Here I looked for the strain along [100] under uniaxial stress that gives OsSbS (P2_1/c) a band gap of 0.99 eV, allowing a deviation of 0.01 eV. All runs used LDA in SIESTA. Before these calculations, the structures were relaxed with PBEsol, which is a different method from the one used for the values here. One thing to be aware of is that the setting cannot be varied freely. Runs are possible at 0, +1.5, +3 and +4.5 % and at no other values.

The first run, at 0 %, gives 1.17 eV.

Starting at an extreme setting has a useful consequence here: the value was too high, so every remaining candidate lies on the same side. The next run used +1.5 % and returned 1.13 eV.

The direction was right and the step too small, so the next run goes further, to +3 %, with the result 1.07 eV.

Drawing a straight line through the last two results puts the target at roughly +5.0 %. The closest setting I could use is +4.5 %, and it gives 0.99 eV.

The run at +4.5 % gives 0.99 eV, which is within the tolerance. That makes four runs altogether.